# Share of Ni replaced by Co and the lattice parameter c of Ta2Ni (I4/mcm): locating a target value

Find the share of Ni replaced by Co for which the lattice parameter c of Ta2Ni (I4/mcm) equals 4.837 Å, within 0.001 Å. The calculations use PBEsol and run in the unnamed code. The runs can be done at 0, 6.25, 12.5 and 25 %. No other settings are possible.

First, a run at 6.25 %. This gives 4.815 Å. The value is below the target. We do not yet know the direction. A second run at 0 % gives 4.810 Å. Wrong direction. Next is 12.5 %, on the other side, which gives 4.825 Å. By a linear estimate, the target is reached at about 22.5 %. We take 25 %, the nearest setting. The run gives 4.837 Å. This value is close enough to the target of 4.837 Å. The search stops here.